Among 10 crystals of space group P3m1, a crystal with a minimum direct gap of 2.2 eV is sought, within a tolerance of 0.1 eV. Each candidate is calculated in turn, with AM05 in Quantum ESPRESSO 7.5.

For each candidate, the formation energy is available from earlier work and is summarised here.

\begin{tabular}{lr}
\hline
candidate & formation energy (eV/atom) \\
\hline
LaScO3 & -3.304 \\
MgBeCd2Te4 & -0.410 \\
ZnSiN2 & -0.506 \\
ZnBeS2 & -0.830 \\
Ca2SbI & -1.235 \\
Ca2AsI & -1.366 \\
MgBeHg2Te4 & -0.282 \\
Ca2PI & -1.367 \\
Ca2BiI & -1.132 \\
MgHgS2 & -0.723 \\
\hline
\end{tabular}

For crystals of space group P3m1, previous results indicate that the minimum direct gap is mostly smaller when the formation energy is higher. This is used to order the candidates. Starting with MgBeHg2Te4, the result was 0.2 eV. As the value is too low, the search moved to a lower formation energy, choosing Ca2PI (−1.367 eV/atom). The calculation gave 2.2 eV. This identifies the crystal in question, and no further candidates were examined.